The question is which share of As replaced by P brings the lattice parameter c of Al2SbAs (Pmm2) to 5.87 Å, within 0.01 Å. Calculations with PET-OMat-S in UPET 0.3.1 answer it. The available settings are 0, 33.3, 66.7 and 100 %. No others can be run.

Run one is at 100 %. It gives 5.81 Å.

The first setting lay at the edge of the range. The resulting value was too low. The search could only continue in one direction. It continued with 33.3 %. The value there is 5.90 Å.

A straight line through the last two results points to roughly 56 %. The next run uses 66.7 %, the nearest setting. It yields 5.87 Å.

This matches the target within the tolerance. The search ends here.